**Finding the biaxial strain in the (001) plane that gives SnSe (rock salt) a wanted strain normal to the plane**

For SnSe (rock salt), we look for the biaxial strain in the (001) plane that brings the strain normal to the plane to -0.283 %, within 0.030 %. Each setting is calculated with PBEsol, using Quantum ESPRESSO. Possible runs are restricted to the settings -2, -1, +1 and +2 %.

At -2 % the result is 0.306 %.

So far the result is too high. From physics we know that a crystal that is stretched in a plane usually gets thinner across it. Following that, the next run is at -1 %, which gives 0.153 %.

A linear estimate through the two latest runs points to about +1.8 %. Taking the nearest setting, +2 %, we obtain -0.295 %.

With this, the target -0.283 % is met within the tolerance. The search is complete.